The question here is which of 9 crystals of space group Cmme has a mean nearest-neighbour distance of 2.728 Å to within 0.005 Å. We calculate the mean nearest-neighbour distance candidate by candidate with PET-MAD-S 1.6, using UPET. The mean atomic mass of each candidate is already available, as the following table shows.

| candidate | mean atomic mass (u) |
|---|---|
| WSiGe | 94.85 |
| Al4CuAu | 61.41 |
| ZrAl4Cu | 43.78 |
| Al4CuAg | 46.56 |
| Mg3AsP | 35.76 |
| TaWMo4 | 124.77 |
| AgMo | 101.91 |
| Al4CuPt | 61.09 |
| VMoGe4 | 72.90 |

In earlier results for crystals of space group Cmme, candidates with a higher mean atomic mass mostly also had a larger mean nearest-neighbour distance, so we let the mean atomic mass steer the search.

The first candidate is ZrAl4Cu, with a mean nearest-neighbour distance of 2.580 Å.

Being below the target, this calls for a candidate with a higher mean atomic mass. TaWMo4, at 124.77 u, gives 2.726 Å.

This is close enough to 2.728 Å to satisfy the tolerance, and we take this crystal as the result.